# A wanted formation energy among crystals that contain titanium

I look for a formation energy of −2.9185 eV/atom, within 0.0800 eV/atom, among 10 crystals that contain titanium. Each candidate is calculated separately with r2SCAN in VASP. From previous calculations, the candidates have the following mean nearest-neighbour distances:

```
candidate           mean nearest-neighbour distance (Å)
TiNbCu6 (Pmm2)                                    2.523
TiNbWN3 (Pm)                                      2.159
TiTaAl5W (P4/mmm)                                 2.765
Ba2TiSnO6 (P4mm)                                  2.147
Hf2Ti2NbC5 (Imm2)                                 2.215
TiRuO3 (R-3)                                      1.992
TiIr3 (Cu3Au type)                                2.728
TiMnIrGe (F-43m)                                  2.587
Ti3TaSi4 (Pmm2)                                   2.660
ZrTi3Si3Ge (Pm)                                   2.522
```

Earlier results for crystals that contain titanium show that those with a larger mean nearest-neighbour distance mostly have a higher formation energy. I use this to choose candidates.

Starting with TiNbCu6: −0.0031 eV/atom. The result is above the target, so the next pick has a smaller mean nearest-neighbour distance. That is Ba2TiSnO6, with 2.147 Å, and it gives −2.9572 eV/atom. So this is the one, and I stop here.